Goal: find the pressure that gives LuNbO4 (P-4m2) a change in volume per atom of −2.6 %, to within 0.1 %. Each run is a PW91 calculation in Quantum ESPRESSO 7.5. The search is limited to 1.5, 3, 4.5 and 6 GPa. Runs at other settings are not possible.

We start at 6 GPa. The result is −3.3 %.
After a first run at the end of the range that came out too low, only one direction is left. 4.5 GPa gives −2.6 %.
The result meets the tolerance. We stop here.